Finding the share of S replaced by Te at which In2SeS (R3m) reaches a chosen lattice parameter a

For In2SeS (R3m), we look for the share of S replaced by Te at which the lattice parameter a comes to 7.2549 Å, allowing a deviation of 0.0200 Å. Each run uses PBE+D3(BJ) in the unnamed code. Calculations are available only at the following settings: 0, 33.3, 66.7 and 100 %.

A first calculation at 0 % returns 6.8573 Å. Here the first result is too low, and it came from an extreme setting. That leaves settings on one side only. Taking 66.7 % next, we obtain 7.1118 Å. Continuing in the same direction to 100 % gives 7.2569 Å. This is within the tolerance, so the search ends.